The question is which of 11 crystals that contain zinc has a minimum direct gap of 4.41 eV, within 0.10 eV. The minimum direct gap is calculated with PBE+U in Elk, one candidate at a time. The structures used here were relaxed beforehand with PBE.

The table gives the known mean atomic mass of each candidate.

| candidate | structure | mean atomic mass (u) |
|---|---|---|
| ZnHgS2 | P3m1 | 82.5 |
| ZnF2 | fluorite | 34.5 |
| Zn2SeS | P-4m2 | 60.4 |
| ZnO | zinc blende | 40.7 |
| ZnSnO2 | R-3m | 54.0 |
| MgZnO2 | R-3m | 30.4 |
| ZnCdSeS | P3m1 | 72.2 |
| ZnSe | zinc blende | 72.2 |
| ZnTe | wurtzite | 96.5 |
| ZnS | wurtzite | 48.7 |
| ZnCdTe2 | P-4m2 | 108.2 |

The choice of candidates rests on earlier results for crystals that contain zinc: those with a higher mean atomic mass mostly have a smaller minimum direct gap. ZnHgS2 comes first. The calculation gives 0.45 eV. The result is below the target, so I took ZnF2, with a lower mean atomic mass of 34.5 u. It gives 4.44 eV. This is the crystal in question. The search is finished after two runs.